We search among 11 crystals that contain cadmium for one with a transverse speed of sound of 1.97 km/s within 0.04 km/s, computing one candidate after the other with PET-OMAD-S in UPET 0.3.1.

The table below lists the mean nearest-neighbour distance for each candidate, taken from earlier calculations.

| candidate | mean nearest-neighbour distance (Å) |
|---|---|
| ZnCd2HgTe4 (P-4m2) | 2.75 |
| Be5CdTe6 (P31m) | 2.46 |
| Zn3CdTe3Se (R3m) | 2.56 |
| Hf2CdAg (P4mm) | 2.95 |
| Zn2Cd4Te3Se3 (P3m1) | 2.61 |
| Cd3SnS4 (Pm-3m) | 2.74 |
| Zn4CdS5 (R3m) | 2.33 |
| CdCu2SnSe4 (Ama2) | 2.43 |
| ZnCd6S7 (Cm) | 2.47 |
| Al2CdTe4 (P-42m) | 2.67 |
| CdSiAsP (I2_12_12_1) | 2.36 |

Earlier results on crystals that contain cadmium guide the search. In that group, crystals whose mean nearest-neighbour distance is larger mostly have a lower transverse speed of sound.

First we compute Al2CdTe4 and find a transverse speed of sound of 1.74 km/s. The result falls short of the target. Next comes Zn3CdTe3Se, whose mean nearest-neighbour distance is smaller at 2.56 Å, and it yields 1.91 km/s. A linear estimate from the last two results suggests a mean nearest-neighbour distance of roughly 2.52 Å. The closest remaining candidate is ZnCd6S7 (2.47 Å), which yields 1.97 km/s. With this the target 1.97 km/s is reached, and this crystal is our answer. The search uses three runs.